Adjustment of pressure toward a set minimum direct gap for Sn2SeS (Pmn2_1)

This search sought the pressure giving Sn2SeS (Pmn2_1) a minimum direct gap of 0.763 eV, within 0.020 eV. All runs used rVV10 with the unnamed plane-wave code. Runs were possible only at 0, 2, 4 and 6 GPa.

At 0 GPa, the first run gave 0.976 eV.

Since the opening run sat at the edge of the available settings and came out too high, only one direction was left to search. 2 GPa followed and returned 0.771 eV. This was within the tolerance, and the search for 0.763 eV ended after two runs.